The task is to find the biaxial strain in the (0001) plane at which BaSr2Ti3O9 (P-3m1) has a volume per atom of 12.2 Å³, to within 0.1 Å³, using calculations with PBE in VASP. The set of possible settings is fixed: runs can be made at -2, -1, 0, +1 and +2 %, but not at any other value.

A first run at 0 % gives a value of 12.5 Å³. Our current result is too high, and we know that stretching a crystal usually gives it more volume. This tells us which side of the range to search, and the next run, with -2 %, gives 12.2 Å³. This lies within the tolerance of the target, so the search ends here.